Candidates: 11 crystals that contain lanthanum. Target effective hole mass 0.922 mₑ ± 0.070 mₑ. One calculation per candidate, mBJ, VASP 6.6.1. Crystal structures were relaxed with r2SCAN before these calculations.

From earlier calculations, band gap is already available for each candidate:

| candidate | band gap (eV) |
|---|---|
| La2ScAlO6 (P-6m2) | 4.445 |
| LaSc3O6 (Imm2) | 4.252 |
| LiLaTi2O6 (I-42m) | 3.017 |
| LaScAl2O6 (P4/mmm) | 2.692 |
| LaYAl2O6 (P-3m1) | 4.940 |
| LaSc3Al4O12 (Im-3m) | 2.428 |
| La2H2C (I-4m2) | 0.998 |
| LaY2AlO6 (Cmc2_1) | 5.228 |
| La2LuScO6 (R3) | 4.534 |
| LaAlO3 (R-3c) | 4.402 |
| LaTlSe2 (R-3m) | 1.994 |

The choice of candidates relies on earlier results for crystals that contain lanthanum, in which a larger band gap has mostly come with a larger effective hole mass. First candidate: LaY2AlO6. Effective hole mass: 2.342 mₑ. Too high, so the search moves to a smaller band gap. LiLaTi2O6, with 3.017 eV, gives 2.650 mₑ. Against the heuristic: LiLaTi2O6 is further from the target. Band gap is not all that counts. Continuing. As the result exceeds the target, the next candidate has a smaller band gap. This is La2H2C, at 0.998 eV, which gives 0.775 mₑ. This is too low, so the next candidate has a larger band gap: LaTlSe2, with 1.994 eV. It gives 0.427 mₑ. LaTlSe2 moved the result away from the target, against the rule of thumb. Band gap does not decide alone. Search continues. To bring the result up, LaScAl2O6 is calculated next, with a larger band gap of 2.692 eV. It gives 0.887 mₑ. Accepted as the crystal looked for. Total: five runs.